# Cs2NbCuSe4 (Fddd): adjusting the strain along [001] under uniaxial stress to reach a given density

Our question concerns Cs2NbCuSe4 (Fddd): what strain along [001] under uniaxial stress brings its density to 4.660 g/cm³, give or take 0.006 g/cm³? To find out, we run PBEsol calculations in VASP 6.6.1. Keep in mind that runs are available only at 0, +1.5, +3 and +4.5 %, so the answer has to be one of these values.

Our first run is at 0 %, and it comes out at 4.702 g/cm³. Since the value is too high and stretching a crystal usually lowers its density, there is no need to test settings on the other side. The next run, at +1.5 %, produces 4.663 g/cm³. This lies within the tolerance of the target, so the search ends here.